This search finds the pressure that brings the mean nearest-neighbour distance of ScInSi2O7 (C2) to 1.7190 Å, with a tolerance of 0.0010 Å. All runs were done with PBEsol in GPAW 26.7.0. Only the settings 0, 3, 6 and 12 GPa can be used here, so any value in between has to be judged from these runs.

A first calculation at 0 GPa returns 1.7259 Å. At this point the result is too high. It is known that pressure usually brings the atoms closer together. Following that, the next run uses 6 GPa, and the value there is 1.7129 Å.

Fitting a straight line to the last two runs gives about 3.2 GPa. The nearest available setting, 3 GPa, yields 1.7191 Å. This falls inside the tolerance, so no further runs are needed. In total the search took three runs.